## What pressure gives MgFePbH6 (F-43m) the mean nearest-neighbour distance we are after

To find the pressure at which MgFePbH6 (F-43m) has a mean nearest-neighbour distance of 1.742 Å (within 0.002 Å), I did a series of PBEsol runs with VASP. The set-up only allows runs at 0, 4, 8, 12 and 16 GPa, so I can't check any intermediate values.

Starting at 0 GPa, I obtained 1.779 Å. So far the value had come out too high. As pressure usually brings the atoms closer together, the sensible next step was 8 GPa, and that run gave 1.756 Å.

A straight line through the last two runs reaches the target at about 12.9 GPa. The nearest available setting is 12 GPa, which gave 1.748 Å. Fitting a straight line to the last two runs points to about 15.0 GPa. The run at 16 GPa, as close to that as the settings allow, gave 1.741 Å. That falls within the tolerance, so no further runs were needed.